Finding a crystal with a set volume per atom among crystals of four elements

Using SevenNet-l3i5 in SevenNet, I calculate the volume per atom of one candidate at a time, looking among 16 crystals of four elements for a value of 15.42 Å³ within 0.70 Å³.

The mean atomic mass is already known for each candidate, as listed below.

| candidate | structure | mean atomic mass (u) |
|---|---|---|
| NaLaSn2O6 | P4/mmm | 49.53 |
| GaInSbP | R3m | 84.32 |
| HfCd4SnO8 | P2/m | 62.49 |
| In2AuPtGe2 | R-3m | 127.83 |
| Ba2HfPbO6 | P4/mmm | 75.63 |
| ScAlBi2O6 | C2/m | 58.59 |
| Ga6InSb5P2 | R3m | 85.99 |
| BaCaTi2O6 | Pmm2 | 36.91 |
| Sr2TiSnO6 | P4/mcc | 43.78 |
| Mg2ZnCdO4 | R3m | 36.30 |
| Al4CoNiPt2 | I4mm | 76.96 |
| BaRu2PbO6 | P4_2/mcm | 64.27 |
| CsLaIrO4 | I4mm | 75.43 |
| NaLaZr2O6 | Pmm2 | 44.03 |
| GeCN2O | Cc | 25.73 |
| Zr4Ti4CdAg3 | I4mm | 82.70 |

Guide for the choice: in earlier results for crystals of four elements, crystals with a higher mean atomic mass have mostly had a larger volume per atom.

My first run is for ScAlBi2O6. The volume per atom is 12.85 Å³.

Too low. I pick CsLaIrO4, with a higher mean atomic mass of 75.43 u, and get 15.49 Å³.

The result is close enough to 15.42 Å³. I take this crystal as the answer.